Among 11 films that contain tungsten, one with a surface energy of 0.850 J/m², within 0.100 J/m², is sought. Candidates are calculated one at a time with PBE in Quantum ESPRESSO 7.5.

Earlier calculations give the mean nearest-neighbour distance of each candidate, as listed below.

| candidate | crystal structure | film | mean nearest-neighbour distance (Å) |
|---|---|---|---|
| W4Mo(010) | Fmmm | 6.8 Å | 2.691 |
| VWO4(010) | Cmmm | 3.4 Å | 1.941 |
| W2Mo(001) | Fmmm | 13.5 Å | 2.699 |
| NbWSi4(010) | Cmmm | 16.1 Å | 2.591 |
| WC(11-20) | WC type | 8.8 Å | 2.139 |
| AgW4(010) | Fmmm | 8.9 Å | 2.675 |
| CaWO4(001) | I4_1/a | 11.5 Å | 1.905 |
| W3SiGe5(010) | Fmm2 | 7.1 Å | 2.569 |
| TiWO4(001) | P2_1/c | 9.9 Å | 1.890 |
| TaWN2(11-20) | P3m1 | 4.6 Å | 2.006 |
| W3Mo2(100) | C2/m | 13.0 Å | 2.647 |

Earlier results for films that contain tungsten link mean nearest-neighbour distance and surface energy: where the mean nearest-neighbour distance is larger, the surface energy is mostly higher. This rule guides the search. The search starts with W4Mo(010), which gives 3.241 J/m². That is too high, so a crystal with a smaller mean nearest-neighbour distance comes next: TaWN2(11-20), with 2.006 Å. It gives 1.285 J/m². The result is too high. Next is CaWO4(001), whose mean nearest-neighbour distance is smaller at 1.905 Å, and it gives 0.406 J/m². By a straight line through the last two results, the target lies at a mean nearest-neighbour distance of roughly 1.956 Å. Next is VWO4(010) (1.941 Å), with a result of 0.790 J/m². This crystal meets the target within the tolerance, which ends the search.